Search among crystals of space group R-3m that contain oxygen for a given elastic constant C44

I am looking for a crystal among 13 crystals of space group R-3m that contain oxygen whose elastic constant C44 is 65.8 GPa, give or take 2.0 GPa. Each candidate is calculated separately with SevenNet-0 in SevenNet 0.13.0. I collected the formation energy of the candidates from earlier calculations in the following table.

```
candidate   formation energy (eV/atom)
CuScO2                         −2.4145
MgPtO2                         −1.4117
Zr3GeO8                        −2.7283
AlAuO2                         −1.9134
Sc3Zn2AlO8                     −2.8379
TlAgO2                         −0.5185
NaBiO2                         −1.3454
KBiO2                          −1.3560
Mg2Al3GaO8                     −2.8015
Eu2SeO                         −2.2776
Zn2Al3InO8                     −2.3287
Ba2TeO                         −2.0300
LiBiO2                         −1.3557
```

Earlier results for crystals of space group R-3m that contain oxygen show that those with a higher formation energy mostly have a lower elastic constant C44. This relation guides the choice among the candidates.

The first calculation, for Eu2SeO, gives an elastic constant C44 of 34.6 GPa. Below the target, so next comes Sc3Zn2AlO8, whose formation energy is lower at −2.8379 eV/atom. It gives 64.4 GPa. That matches the target of 65.8 GPa, and the search ends after two runs.